# Finding the biaxial strain in the (010) plane that sets the volume per atom of TiTaWMo (Cmm2)

The question is at which biaxial strain in the (010) plane the volume per atom of TiTaWMo (Cmm2) reaches 16.30 Å³, within 0.02 Å³. Calculations with PBE in CP2K answer it. Runs are available only at -1.6, -0.8, 0, +0.8 and +1.6 %.

The first setting is 0 %. It gives 16.51 Å³. So far the result is too high. Because stretching a crystal usually gives it more volume, the search moved to −1.6 %. That run gave 16.29 Å³. This value lies close enough to the target of 16.30 Å³. The search is complete.